Our goal here: a strain normal to the plane of 4.4 % for Sn2Te3S (Cm), within 0.4 %, by choosing the right biaxial strain in the (010) plane. All runs are done with rev-vdW-DF2 in VASP. Runs can only be done at the following settings: -3, -1.5, +1.5 and +3 %.

The first setting is −1.5 %, which gives 1.9 %.

A value that is too low has to be corrected, and because a crystal that is stretched in a plane usually gets thinner across it, the correction means going to −3 %. That run gives 4.1 %.

That falls within the tolerance, so the search is finished.